Runs with PBE in GPAW determine the biaxial strain in the (001) plane at which Ti2AlGa (P4/mmm) has a volume per atom of 16.270 Å³, within 0.020 Å³. Runs are possible at 0, +0.75, +1.5 and +2.25 % only.

The search begins at 0 %, which yields 16.022 Å³. The current value is too low. It is known that stretching a crystal usually gives it more volume. This points the search to +1.5 %, and the run there gives 16.256 Å³. This meets the target of 16.270 Å³ within the tolerance, so no further run follows.